Among 10 crystals that contain gallium, we want one with a band gap of 2.000 eV, accepting a deviation of up to 0.100 eV. The candidates are run one by one with PBEsol in PySCF. Before these calculations, the structures had already been relaxed with PBE.

The mean atomic mass is already known for each candidate and is listed in the table below.

| candidate | structure | mean atomic mass (u) |
|---|---|---|
| Ga3AlN4 | P-43m | 37 |
| GaAlN2 | P-4m2 | 31 |
| AlGaIn2Sb4 | Pm | 102 |
| Y2GaN3 | P3m1 | 48 |
| Al2GaN3 | P3m1 | 28 |
| GaInSb2 | R3m | 107 |
| GdGaGe | P-6m2 | 100 |
| AlGa2SbP2 | I-4m2 | 58 |
| GaInAsP | P3m1 | 73 |
| GaInSbAs | P3m1 | 95 |

Among crystals that contain gallium, a higher mean atomic mass has mostly gone together with a smaller band gap in earlier results. That trend helps decide which candidate to try next.

The first candidate is GaInSb2, and its band gap comes out as 0.000 eV.

This falls short of the target. A candidate with a lower mean atomic mass is needed, and Y2GaN3, with a mean atomic mass of 48 u, gives 0.496 eV.

Since the value is too low, we picked Al2GaN3, which has a lower mean atomic mass of 28 u. The result is 2.716 eV.

The target lies lower, so we went to a crystal with a higher mean atomic mass: Ga3AlN4, at 37 u, which gives 2.067 eV.

The result lies close enough to 2.000 eV, which makes this crystal the one we wanted. The search ended after four runs.